Finding the biaxial strain in the (0001) plane that gives Mo2TeSe3 (P3m1) the wanted in-plane stress

For Mo2TeSe3 (P3m1), I look for the biaxial strain in the (0001) plane that brings the in-plane stress to 1.648 GPa, with a tolerance of 0.300 GPa. Each run is an LDA calculation in SIESTA 5.4.2. I can only run the calculation at the following settings: -1.5, -0.75, +0.75 and +1.5 %.

I start with a run at -1.5 % and obtain -3.384 GPa. My result is too low at this point. Since more stretching needs more tensile stress, the next setting should be -0.75 %. It gives -1.620 GPa. A linear estimate based on the last two runs gives about +0.64 %. Since +0.75 % is the nearest setting available, I run it and find 1.550 GPa. This is within the tolerance, so the search ends here.